Adjusting the strain along [100] under uniaxial stress until NaLaScNbO6 (C2/m) has the wanted band gap

The question is at which strain along [100] under uniaxial stress the band gap of NaLaScNbO6 (C2/m) reaches 3.497 eV, within 0.004 eV. I answer it with r2SCAN calculations in VASP. The available runs cover 0, +1, +2 and +3 %, with nothing in between.

At 0 %, the first run comes out at 3.579 eV.

The first run was made at an extreme of the available settings, and the value obtained was too high. Only the settings on one side therefore remain, and +1 % is taken next. It gives 3.543 eV.

A straight line through the last two runs reaches the target at about +2.3 %. The nearest setting available is +2 %, and it gives 3.517 eV.

A straight line through the last two results points to about +2.8 %. I run +3 %, the closest setting available, and it gives 3.497 eV.

At +3 % I get 3.497 eV, which is within range of 3.497 eV. That takes four runs.